The aim was a change in volume per atom of −5.1 % for HfRh3 (Cu3Au type), within 0.2 %, by varying the pressure. Calculations used PBEsol in VASP. Only 5, 10, 15 and 20 GPa are available as settings for the runs.

The run at 10 GPa gives −3.6 %. The value exceeds the target. A second run at 5 GPa gives −1.9 %. A straight line through the last two runs reaches the target at about 14.4 GPa. The nearest available setting is 15 GPa, which gives −5.2 %. This lies within the tolerance, which ends the search after three runs.